On the effective electron mass of crystals of four elements and the choice of a crystal with a set value

To find which of 11 crystals of four elements reaches an effective electron mass of 0.55 mₑ to within 0.05 mₑ, candidates were calculated in turn using vdW-DF3-opt2 as implemented in Quantum ESPRESSO 7.5. Earlier calculations give the band gap for each candidate, as shown below.

```
candidate,structure,band gap (eV)
Zn2AlAgSe4,I-42m,1.05
Li2CdSnS4,I-42m,1.74
PH13C16O2,P-1,1.11
GaCd2AgS4,I-42m,0.81
Cd4TeSeS2,I-4,0.53
Mg4ZnCdO6,P-3m1,2.18
ScAl2B3N6,P31m,3.56
GaCd2AgSe4,I-42m,0.30
Sc2AlB3N6,P31m,2.40
Zn2GaAgS4,I-42m,1.33
Mg4ZnSnO6,P-3m1,0.71
```

In earlier results for crystals of four elements, the band gap and the effective electron mass mostly rise together, and this relation guided which candidate came next.

1. The search begins with Zn2GaAgS4, which gives 0.15 mₑ.
2. This is too low, so a crystal with a larger band gap is taken next: Mg4ZnCdO6, with a band gap of 2.18 eV. It gives 0.37 mₑ.
3. The value being too low, the search turns to Sc2AlB3N6, which has a larger band gap (2.40 eV). Its calculated value is 1.22 mₑ.

The search ended without a match. Taken together, the results and the rule that guided the search place the sought crystal at a band gap between 2.18 eV and 2.40 eV, yet none of the remaining candidates falls within that interval. The closest value obtained was that of Mg4ZnCdO6, at 0.37 mₑ.